### Search among crystals of space group Pm that contain nitrogen for a given density

Which of 9 crystals of space group Pm that contain nitrogen has a density of 4.53 g/cm³, within 0.10 g/cm³? Candidates are calculated one at a time with PET-OMat-S+D3(BJ) in UPET 0.3.1. Known mean atomic mass for all candidates:

```
candidate    mean atomic mass (u)
Ta3Al3N8                       53
Nb3Al3N8                       34
Hf2GeN4                        69
SiGeSnN4                       39
Si2GeSn2CN8                    35
V3Al3N8                        25
V3B3N8                         21
HfSi5N8                        31
Ta3B3N8                        49
```

For crystals of space group Pm that contain nitrogen, the density is mostly higher where the mean atomic mass is higher, according to earlier results. The next candidate is chosen on this basis.

The first candidate is Si2GeSn2CN8, with a density of 4.91 g/cm³. Since the value is too high, the next candidate is HfSi5N8, whose mean atomic mass is lower (31 u). Result: 4.48 g/cm³. With this crystal the target 4.53 g/cm³ is met, and the search ends after two runs.